### The search for a given mean nearest-neighbour distance among crystals that contain gold

The aim is to identify which of 10 crystals that contain gold has a mean nearest-neighbour distance of 2.573 Å, to within 0.009 Å. The mean nearest-neighbour distance is calculated with LDA in Quantum ESPRESSO, one candidate at a time. For all candidates, the mean atomic mass is known in advance and is given below.

```
candidate	structure	mean atomic mass (u)
Au2BrCl	R-3m	127.3
CoAuSn2	Imm2	123.3
CdAu2SiTe4	I-42m	130.6
NbAu2	I4/mmm	162.3
CuAu5Sn6	P-3m1	146.7
TiAlAu2	Heusler	117.2
Cu3Au	Cu3Au type	96.9
Cu2Au	CdI2 type	108.0
CuAuSn2	Imm2	124.5
Cu4Au	R-3m	90.2
```

As earlier results for crystals that contain gold show, those with a higher mean atomic mass mostly have a larger mean nearest-neighbour distance as well, and this relationship informs the order in which candidates are examined.

1. As the first candidate, Au2BrCl is calculated, yielding a mean nearest-neighbour distance of 2.715 Å.
2. To lower the result, a candidate with a lower mean atomic mass is selected, namely Cu4Au (90.2 u). It yields 2.489 Å.
3. Drawing a straight line through the two most recent results, the target corresponds to a mean atomic mass of roughly 104.0 u. Among the candidates left, Cu2Au, with 108.0 u, lies closest, and its calculation gives 2.513 Å.
4. The result is below the target, which points to a crystal with a higher mean atomic mass. For CoAuSn2, with a mean atomic mass of 123.3 u, the value obtained is 2.576 Å.

The result matches the target of 2.573 Å within the tolerance, so this crystal is identified as the one sought.